At which biaxial strain in the (001) plane does the effective hole mass of GeO2 (rutile) come to 1.15 mₑ, within 0.01 mₑ? This is determined here by calculations with PBE, carried out in FLEUR MaX-R8.1. Only the settings -3, -2, -1 and 0 % were available for the runs.

A first calculation at 0 % returns 1.35 mₑ.
The opening run sat at one end of the available settings, and the value it produced was too high. The remaining candidates all lie on one side, so -1 % comes next. Its result is 1.32 mₑ.
The direction was correct, but the step fell short. Continuing to -2 % gives 1.28 mₑ.
Since the change was in the right direction but too small, the next calculation goes further, to -3 %, and gives 1.15 mₑ.
This is within the tolerance of the target, so the search ends here.

The runs discussed above are summarized below, listed in the sequence in which they were made.

```
strain (%)  hole mass (mₑ)
0                     1.35
-1                    1.32
-2                    1.28
-3                    1.15
```